# Finding the pressure for a set band gap in NaInTe2 (I4/mcm)

The search varies the pressure until the band gap of NaInTe2 (I4/mcm) matches 1.349 eV within 0.008 eV, using GLLB-SC in GPAW. The calculations use crystal structures relaxed beforehand with another method, r2SCAN. Only the settings 0, 0.5, 1 and 2 GPa are available for this search.

At 0 GPa, the first calculation gives 1.510 eV. The first result, from a setting at the end of the range, lies above the target. The remaining settings all lie on one side, and the search picks 1 GPa from them. This run returns 1.419 eV. By a linear estimate from the last two runs, the target lies at about 1.77 GPa. At the nearest setting, 2 GPa, the result is 1.350 eV. This lies within the tolerance, so the search stops here.